Problem: at which biaxial strain in the (001) plane does the volume per atom of NiCu3 (Pmmm) reach 11.542 Å³, within 0.020 Å³? Calculations with MACE-MPA-0 in MACE answer this. Only the following settings are available for calculation: -3.6, -2.4, -1.2 and 0 %.

At 0 %, the first run yields 11.700 Å³.

The value so far is too high. Since stretching a crystal usually gives it more volume, the next run uses -2.4 %. It gives 11.383 Å³.

From the last two runs, a straight line puts the target near -1.2 %. Taking the closest setting, -1.2 %, gives 11.534 Å³.

The tolerance is met, so no further run is needed.

For reference, the runs are tabulated here in the order in which they were carried out.

```
strain (%)	volume per atom (Å³)
0	11.700
-2.4	11.383
-1.2	11.534
```